### Searching among crystals that contain cadmium for a target elastic constant C12

Out of 10 crystals that contain cadmium, I looked for one with an elastic constant C12 of 38.08 GPa, within 1.00 GPa. Each candidate was calculated in turn using r2SCAN+D3(BJ) in GPAW.

Earlier calculations give the volume per atom for every candidate, as shown in the following table.

\begin{tabular}{lrr}
\hline
candidate & structure & volume per atom (Å³) \\
\hline
ZnCdTe2 & P3m1 & 30.99 \\
CdSe & NiAs type & 22.79 \\
CdSe & zinc blende & 28.28 \\
CdSe & P6\_3/mmc & 26.94 \\
CdS & zinc blende & 24.93 \\
ZnCd2Te2S & P3m1 & 29.02 \\
Cd2SeS & P-4m2 & 26.55 \\
CdS & wurtzite & 24.97 \\
HgCdTe2 & P3m1 & 34.69 \\
Cd2AgAu & Heusler & 18.32 \\
\hline
\end{tabular}

Previous results indicate that, for crystals that contain cadmium, those with a larger volume per atom tend to have a lower elastic constant C12. I used this to select the candidates. For the first candidate, CdSe (P6_3/mmc), the elastic constant C12 is 67.97 GPa. As this is too high, a crystal with a larger volume per atom was needed, and HgCdTe2, at 34.69 Å³, gives 36.04 GPa. Since the result is too low, I moved to ZnCdTe2, whose volume per atom is smaller at 30.99 Å³, and this gives 34.72 GPa. The result for ZnCdTe2 moved away from the target, against the rule of thumb, so the volume per atom is clearly not all that matters. The search continues below. Since the result is too low, I moved to ZnCd2Te2S, whose volume per atom is smaller at 29.02 Å³, and this gives 38.05 GPa. This lies close enough to the target of 38.08 GPa, so the search ended with this crystal after four runs.